The question here is simple: which share of Si replaced by Ru gives Si2N2O (Cmc2_1) a lattice parameter c of 4.8606 Å, to within 0.0030 Å? We answer it step by step with r2SCAN+rVV10 calculations in the unnamed plane-wave code. Each calculation has to use one of the settings listed here: 0, 6.25, 12.5 and 25 %.

Starting at 0 %, we obtain 4.8450 Å.

Our first run sat at one end of the range of settings, and the value it gave was too low. The only way forward is towards the other end, so we try 6.25 % next and obtain 4.8590 Å.

That is close enough to the target of 4.8606 Å, and we can stop.